The aim is to identify which of 12 films that contain gallium has an ionisation energy of 6.365 eV within 0.070 eV. Candidates are calculated one after another with PBE+D3 in CP2K. Relaxed structures from PBE served as input for the calculations reported here.

The following table lists the band gap of every candidate, as known from earlier calculations.

| candidate | crystal structure | film | band gap (eV) |
|---|---|---|---|
| GaAs(10-10) | wurtzite | 14.1 Å | 0.65 |
| GaAl3N4(11-20) | P3m1 | 6.3 Å | 2.49 |
| Al2Ga2InAs5(010) | Cm | 8.2 Å | 1.17 |
| CaGa2P2(11-20) | P6_3/mmc | 3.9 Å | 0.67 |
| Cs2GaAgF6(110) | Fm-3m | 9.5 Å | 2.66 |
| Ga2SbP(11-20) | P3m1 | 6.2 Å | 0.41 |
| GaInAsN(11-20) | R3m | 7.4 Å | 0.21 |
| GaInSb2(11-20) | R3m | 11.4 Å | 0.47 |
| GaP(11-20) | wurtzite | 5.8 Å | 1.17 |
| GaInS3(010) | Cm | 3.8 Å | 2.22 |
| Ga2In2AsP3(11-20) | R3m | 4.1 Å | 1.87 |
| GaInAsP(010) | Cm | 8.2 Å | 1.31 |

For films that contain gallium, it is known from earlier results that a larger band gap is mostly accompanied by a higher ionisation energy. This trend is used to select the next candidate.

The search starts with CaGa2P2(11-20), which gives 3.825 eV.

A larger band gap is sought in the next candidate because the last result lies below the target. This leads to Cs2GaAgF6(110), with 2.66 eV, which gives 6.383 eV.

The search ends here, since this crystal reaches the target of 6.365 eV within the tolerance after two runs.